We ask at which biaxial strain in the (001) plane the minimum direct gap of AlGa2As3 (I-4m2) reaches 1.230 eV, within 0.020 eV, and answer with r2SCAN calculations in GPAW. Runs are available at 0, +1, +2 and +3 % and at no other setting, so the answer must be one of these.

A first calculation at 0 % gives 1.386 eV.

Our first choice is the setting at one end of the range, and the result is too high. Only one side is left to search. We continue with +2 %, which gives 1.068 eV.

A linear estimate from the last two runs points to about +1.0 %. We run at +1 %, the closest setting we have, and get 1.228 eV.

The result matches 1.230 eV within the tolerance, which ends the search.